A wanted effective hole mass among crystals of space group C2

Task: among 8 crystals of space group C2, find one with an effective hole mass of 0.67 mₑ, within 0.08 mₑ. The effective hole mass is calculated one candidate at a time with PBE in Quantum ESPRESSO. For each candidate, earlier calculations have already given the minimum direct gap:

```json
[
  {"candidate": "YSc2Al2GaN6", "minimum direct gap (eV)": 1.82},
  {"candidate": "Al2B3P5", "minimum direct gap (eV)": 1.67},
  {"candidate": "Al2B3Sb5", "minimum direct gap (eV)": 1.30},
  {"candidate": "AlInN2O8", "minimum direct gap (eV)": 3.37},
  {"candidate": "Al2B3As5", "minimum direct gap (eV)": 1.62},
  {"candidate": "Sc4AlInN6", "minimum direct gap (eV)": 1.75},
  {"candidate": "Si3CO8", "minimum direct gap (eV)": 5.85},
  {"candidate": "ScGaSi2O7", "minimum direct gap (eV)": 4.01}
]
```

In earlier results on crystals of space group C2, minimum direct gaps and effective hole masses mostly rise together: a larger minimum direct gap, a larger effective hole mass. That guides the choice.

A first run on AlInN2O8 returns an effective hole mass of 3.62 mₑ. Above target, so Al2B3Sb5 is chosen for its smaller minimum direct gap of 1.30 eV. It yields 0.18 mₑ. Linear estimate from the last two results: a minimum direct gap near 1.59 eV. Of the remaining candidates, Al2B3As5, at 1.62 eV, comes nearest. Result: 0.23 mₑ. Too low. A crystal with a larger minimum direct gap comes next: YSc2Al2GaN6, at 1.82 eV. It gives 0.65 mₑ. With this result, the crystal sought is identified.